The task is to find which of 12 crystals that contain aluminium has an elastic constant C11 of 330.48 GPa, to within 4.00 GPa. We work through the candidates one by one. The calculations use MACE-MPA-0 in MACE.

Below is the formation energy of each candidate. These numbers are from earlier calculations.

```
candidate    structure  formation energy (eV/atom)
HfAl2GeO6       P4/mmm                      −2.499
AlAs         rock salt                      −0.216
AlCu2Pt          I-4m2                      −0.490
Al8Sb3As3P2       P3m1                      −0.349
Al4CuAg         P4/mmm                       0.106
MgAl2PbO6       P4/mmm                      −2.115
Al5In2            R-3m                       0.138
Al4GaP5          I-4m2                      −0.592
Al4AsP3            R3m                      −0.593
ZrZn2Al         P4/mmm                      −0.405
Al3Ni2Au3         P4mm                      −0.302
TiAl2Cu         P4/mmm                      −0.377
```

I used a trend from earlier results for crystals that contain aluminium. In these, a higher formation energy mostly comes with a lower elastic constant C11. We start with Al4AsP3. The result is 159.74 GPa. The result is below the target. The next candidate should have a lower formation energy. We choose HfAl2GeO6, at −2.499 eV/atom. It gives 330.77 GPa. That matches the target of 330.48 GPa within the tolerance. The search ends with this crystal.